Which of 15 crystals that contain bismuth had an elastic constant C44 of 9 GPa, within 1 GPa? To find out, we calculated the elastic constant C44 of one candidate at a time, using PBE+D3(BJ) in the unnamed code. The mean nearest-neighbour distance of each candidate was already known from earlier calculations. We listed these values in the table below.

| candidate | mean nearest-neighbour distance (Å) |
|---|---|
| Bi3Te2Se (P-3m1) | 3.035 |
| Cd2BiCl (R3m) | 2.829 |
| Bi2Te2O (R-3m) | 2.821 |
| BiSbS3 (R3m) | 2.737 |
| BiF5 (I4/m) | 2.020 |
| Bi4Te3Se3 (R-3m) | 3.004 |
| BiPTe2Se (R3m) | 2.864 |
| Bi2TeSe (P3m1) | 3.029 |
| NaBiSe2 (R-3m) | 2.956 |
| PdBi2 (I4/mmm) | 2.967 |
| TiBiO3 (R-3) | 1.999 |
| YBiS2O (P4/nmm) | 2.463 |
| Bi3Te2O (P-3m1) | 2.857 |
| ScBiTe2Se (R3m) | 2.892 |
| BiSbSeS2 (R3m) | 2.790 |

Among crystals that contain bismuth, a larger mean nearest-neighbour distance had mostly gone together with a higher elastic constant C44 in earlier results. This pattern helped us decide which candidate to try.

The first candidate was Bi2Te2O, and its elastic constant C44 came out as 21 GPa.

This was too high, so next we chose a crystal with a smaller mean nearest-neighbour distance: YBiS2O, whose mean nearest-neighbour distance is 2.463 Å. It gave 14 GPa.

The last value was too high, so we looked for a smaller mean nearest-neighbour distance. With 2.020 Å, BiF5 fit, and it gave 9 GPa.

This crystal met the target of 9 GPa within the tolerance, so we stopped.